## Which of the crystals of space group Cm has the wanted band gap

Using GPAW with PBE+D3(BJ), we calculate the band gap of 8 crystals of space group Cm one at a time, until one reaches 1.454 eV within 0.070 eV. All structures had first been relaxed with PBEsol, and the calculations were then done on those structures.

For every candidate the mean atomic mass is known in advance, as listed below.

```
candidate    mean atomic mass (u)
AlGaSe3                        67
Al3In3As2P4                    58
AlGa2InO6                      38
AlGaIn2Se6                     80
In2SbAs                       107
Al3GaP4                        34
GaAlP2                         40
Si2GeC                         35
```

To choose among the candidates, we use a trend seen in earlier results for crystals of space group Cm: those with a higher mean atomic mass mostly show a smaller band gap.

Our starting candidate is AlGa2InO6. Its band gap turns out to be 2.391 eV. This is too high, so we turn to a crystal with a higher mean atomic mass: AlGaSe3, whose mean atomic mass is 67 u. It gives 0.765 eV. From a linear estimate based on the last two runs, the target should lie at a mean atomic mass near 55 u. The closest candidate left is Al3In3As2P4, with 58 u. Its result is 1.426 eV. This crystal is the one we were looking for, so the search ends here.